The target is a uniaxial stress of 11.95 GPa for ReB2 (P6_3/mmc), within 1.00 GPa. We calculate with r2SCAN in VASP 6.6.1 to locate the strain along [1-100] under uniaxial stress that gives it. Runs are available at -2, -1, +1 and +2 % and at no other setting.

A first calculation at -1 % gives -6.63 GPa. With the value too low, the study turns to the side that the physics favours, because more stretching needs more tensile stress. It runs +2 % and obtains 11.89 GPa. The value is close enough to the target, so the search concludes after two runs.